Finding a wanted bulk modulus among crystals of two elements

Which of 12 crystals of two elements reaches a bulk modulus of 93.86 GPa, within 6.00 GPa? PET-OMat-S calculations in UPET test one candidate at a time. Earlier calculations give the volume per atom of each candidate:

| candidate | structure | volume per atom (Å³) |
|---|---|---|
| BeAu | CsCl type | 12.99 |
| CoSi2 | fluorite | 12.81 |
| SrCa | R-3m | 48.35 |
| Ni3Pb2 | R-3m | 17.06 |
| Ti3W5 | R32 | 16.37 |
| PbS | rock salt | 27.04 |
| Li3As | Fm-3m | 14.35 |
| V3Mn | Cmmm | 12.66 |
| Ge7Sn5 | P3 | 29.01 |
| NiCu2 | fluorite | 13.58 |
| NiSi | Pnma | 12.12 |
| Co2As | Pnma | 11.97 |

The choice is guided by earlier results for crystals of two elements: a larger volume per atom has mostly come with a lower bulk modulus.

The search starts with V3Mn, which gives 191.56 GPa.

The result is too high. Next comes Ge7Sn5, whose volume per atom is larger (29.01 Å³). It gives 47.14 GPa.

From the last two results, a straight line points to a volume per atom near 23.72 Å³. PbS is nearest among those left, with 27.04 Å³, and gives 48.99 GPa.

Since the result falls short of the target, the next candidate is chosen with a smaller volume per atom. This is Ni3Pb2, with a volume per atom of 17.06 Å³, and its calculation yields 93.65 GPa.

That matches the target of 93.86 GPa, so this is the crystal sought, found after four runs.